Here's the question: at which pressure does the maximum zone-centre phonon frequency without LO shift of PbTiO3 (P4mm) reach 759 cm⁻¹, to within 8 cm⁻¹? We answer it with PBE calculations in Quantum ESPRESSO. Our options for the calculation are 0, 4, 8 and 16 GPa. Any answer has to be one of these.

Starting with 8 GPa, the result is 607 cm⁻¹. This falls short of the target. One result alone doesn't tell us which way to go, so a second run at 16 GPa follows and gives 592 cm⁻¹.

The last step moved away from the target, so now we try 0 GPa, on the opposite side. It gives 755 cm⁻¹. So 0 GPa is our answer, with 755 cm⁻¹, found in three runs.